Among 17 crystals of space group R-3m we look for a crystal whose volume per atom is 13.52 Å³ to within 0.60 Å³. Each candidate is calculated separately with PET-OMat-S, using UPET. For all candidates the mean atomic mass is known in advance:

| candidate | mean atomic mass (u) |
|---|---|
| Al4NiRu | 44.62 |
| CrCuSe2 | 68.37 |
| Hf2VMn4W | 101.44 |
| ZrRuN2 | 55.08 |
| AuSbS2 | 95.71 |
| Al2PN | 24.74 |
| Co3Pt2Si10 | 56.52 |
| FeCuSi4 | 38.62 |
| Hf3TiN4 | 79.92 |
| NiPdGe4 | 75.94 |
| Al4CoNi2Ru | 48.16 |
| SnPb4Te5 | 158.55 |
| Ti4C3 | 32.50 |
| Zr3Hf2C5 | 69.07 |
| MgPbSe2 | 97.36 |
| LiScF4 | 21.31 |
| CrFeCo4Ge2 | 61.10 |

For crystals of space group R-3m, earlier results indicate that a higher mean atomic mass mostly goes with a larger volume per atom. The search uses this relation.

For Ti4C3, chosen first, the result is 12.77 Å³. The value is too low. Moving to a higher mean atomic mass, we calculate FeCuSi4, whose mean atomic mass is 38.62 u, and obtain 13.57 Å³. Its result lies within the tolerance, so this is the crystal that was looked for.